At which shear strain between [001] and [110] does the minimum direct gap of ScInN2 (P4/mmm) reach 1.19 eV, within 0.02 eV? r2SCAN calculations in GPAW are used to find out. Only 0, +1.8, +3.6 and +5.4 % can be used as settings for the runs.

Starting from 0 % gives 1.38 eV. Too high a value from the first run, made at the outermost setting, leaves one side to search. Running +1.8 % next yields 1.34 eV. The last step went the right way but not far enough. Going further, to +3.6 %, gives 1.25 eV. A straight line through the last two results puts the target near +4.8 %. We run the nearest available setting, +5.4 %, and get 1.15 eV. Neither +3.6 % nor +5.4 % gives a result within the tolerance, although the target of 1.19 eV lies between them and no setting exists in between. The best is +5.4 %, with 1.15 eV. A straight line through both results meets the target at roughly +4.7 %.

For reference, the full sequence of runs is tabulated below.

```
strain (%),minimum direct gap (eV)
0,1.38
1.8,1.34
3.6,1.25
5.4,1.15
```